Tuning the ionisation energy of HgTe (wurtzite) through the thickness of a film with (11-20) faces

At which thickness of a film with (11-20) faces does the ionisation energy of HgTe (wurtzite) come to 5.565 eV, within 0.010 eV? This is answered with calculations using HSE06 in VASP 6.6.1. Before these calculations, the structures were relaxed with a different method, PBEsol. At settings other than 4.6, 6.9, 9.2 and 11.5 Å, no runs could be done.

At 11.5 Å, the first calculation gives 5.381 eV. With the first run at the limit of the range and its value too low, only the settings on the far side were left to try. 9.2 Å came next and gave 5.457 eV. The last step was in the right direction but too short. Continuing to 4.6 Å gives 5.600 eV. Between 4.6 Å and 9.2 Å the result passes the target, and a run at 6.9 Å within this range gives 5.568 eV. The result lies close enough to 5.565 eV to count as a match, and the search stopped here.